# Choice of pressure for a target lattice parameter a in Zn6WO8 (Fm-3m)

Problem: at which pressure does the lattice parameter a of Zn6WO8 (Fm-3m) reach 8.4034 Å, within 0.0070 Å? Calculations with LDA in Quantum ESPRESSO answer this. Only the following settings are available for calculation: 0, 2, 4, 6 and 8 GPa.

The search begins at 0 GPa, where the value is 8.5526 Å. The value so far is too high. Since pressure usually shortens the lattice parameters, the next run uses 4 GPa. It gives 8.4767 Å. Fitting a straight line to the last two runs gives roughly 7.9 GPa. The closest setting is 8 GPa, where the value is 8.4079 Å. The deviation from the target 8.4034 Å is within the tolerance. The search ends here.